We want the biaxial strain in the (0001) plane that brings the strain normal to the plane of CrMoCN (P3m1) to 0.777 %, with a tolerance of 0.100 %. To find it, we run calculations with PBEsol in CP2K 2026.2 at several settings. The available settings are limited to -2, -1, +1 and +2 %.

As a starting point we take +1 %, which gives -0.461 %. The current value is too low, and a crystal that is stretched in a plane usually gets thinner across it. Both together point to -1 % as the next setting. Running it gives 0.491 %.

From the last two results, a straight line suggests about -1.6 %. So we try -2 %, the nearest available setting. The result is 1.011 %. Neither -2 % nor -1 % gives a result within the tolerance, although the target of 0.777 % lies between them and they are neighbouring settings. The nearer one is -2 %, at 1.011 %. If we join the two results with a straight line, the target is reached at about -1.6 %.